This page records a search among 13 crystals of space group R3m that contain tellurium for a maximum zone-centre phonon frequency without LO shift of 123.97 cm⁻¹ (tolerance 20.00 cm⁻¹). Calculations were done one by one with PBE in the unnamed plane-wave code.

The bulk modulus of each candidate is already known from earlier calculations, and I list it in the table below.

| candidate | bulk modulus (GPa) |
|---|---|
| MgPb4Te2Se3 | 45 |
| Be3HgTe2S2 | 59 |
| HgZnTe2 | 38 |
| LiInTe2 | 21 |
| ZnCdTe2 | 38 |
| HgCdTe2 | 35 |
| Zn3Cd2Te3Se2 | 43 |
| Mg2Zn3Te3Se2 | 43 |
| MgHgTeSe | 38 |
| Be3CdTe2S2 | 60 |
| Cd2TeSe | 39 |
| ZnBe3Te2S2 | 65 |
| Zn3Be2Te3Se2 | 52 |

In earlier results for crystals of space group R3m that contain tellurium, the maximum zone-centre phonon frequency without LO shift is mostly higher when the bulk modulus is higher. This trend guides the choice. First candidate: Be3CdTe2S2, with 584.74 cm⁻¹. That is too high, so next is a crystal with a lower bulk modulus: HgCdTe2, with 35 GPa. It gives 131.03 cm⁻¹. This is the crystal I was looking for, so the search ends here.